At which biaxial strain in the (001) plane does the density of Sb4Te3S3 (C2/m) reach 5.82 g/cm³, within 0.01 g/cm³? This section answers the question with LDA calculations in SIESTA 5.4.2. Calculations are available only at -2, -1, 0, +1 and +2 %.

Beginning at 0 %, the calculation returns 5.69 g/cm³. It is known that stretching a crystal usually lowers its density. Given a result that is too low, the search continued with −2 %, which gave 5.82 g/cm³. This meets the target 5.82 g/cm³ within the tolerance, and no further run is needed.